Biaxial strain in the (0001) plane as a control parameter for the maximum atomic spin moment of MnFeGe (P6_3/mmc)

The aim was to identify the biaxial strain in the (0001) plane at which MnFeGe (P6_3/mmc) has a maximum atomic spin moment of 2.287 μB, within 0.005 μB. To this end, PBEsol calculations were carried out with VASP. No runs are possible at settings other than -1, -0.5, 0, +0.5 and +1 %.

A value of 2.279 μB resulted from the initial run at +0.5 %. The first result is below the target, so a second point at −0.5 % was calculated to find the direction of change. A value of 2.235 μB was obtained. A step in the opposite direction, to +1 %, was taken because the previous one had increased the deviation. This gave 2.302 μB. Although the target of 2.287 μB is bracketed by the results for the neighbouring settings +0.5 % and +1 %, both deviate from it by more than the tolerance. The best agreement is found for +0.5 %, with 2.279 μB. By linear interpolation, the target would be reached at roughly +0.67 %.